This search looked for the share of Si replaced by Ge that brought the lattice parameter c of Si2SnC3 (P3m1) to 8.03 Å, with a tolerance of 0.01 Å, using PBEsol in GPAW 26.7.0. Calculations could be carried out only at 0, 16.7, 50, 83.3 and 100 %.

The first run, at 50 %, gave 8.10 Å. Being too high, the first result alone did not indicate which way to move. A second run at 100 % gave 8.22 Å.

A linear estimate from the last two runs put the target at about 21 %, so the next run was made at the nearest available setting, 16.7 %. It gave 8.03 Å. This met the tolerance, and no further runs were needed. In total, three runs were made.